This section concerns the share of Se replaced by S needed for the lattice parameter a of ScSbTe2Se (single layer) to reach 3.9764 Å, within a tolerance of 0.0100 Å. I ran SevenNet-0 calculations in SevenNet at successive settings. Calculations can be carried out only at the following settings: 0, 33.3, 66.7 and 100 %.

I started the search at 100 %, which gave 3.8800 Å.

My first run, at an end of the range of settings, fell short of the target. With every remaining setting on one side of it, I continued with 33.3 % and obtained 4.0495 Å.

The last two runs, joined by a straight line, point to about 62 %. At 66.7 %, the closest available setting, I obtained 3.9825 Å.

This lies within the tolerance around the target of 3.9764 Å, so I ended the search after three runs.